Search over share of Se replaced by S for La2Se2O (P2_1/c). Goal: band gap = 2.045 eV within 0.008 eV. Runs: PBEsol, GPAW. Runs are available only at 0, 12.5, 62.5 and 100 %.

At 0 %: 2.022 eV. Result of the first run is below the target. That run already sat at the limit of the range, so the search can only move one way. 62.5 % gives 2.086 eV. A line through the last two results gives about 22 %. Nearest setting is 12.5 %, result 2.042 eV. The result is close enough to 2.045 eV. Search ends.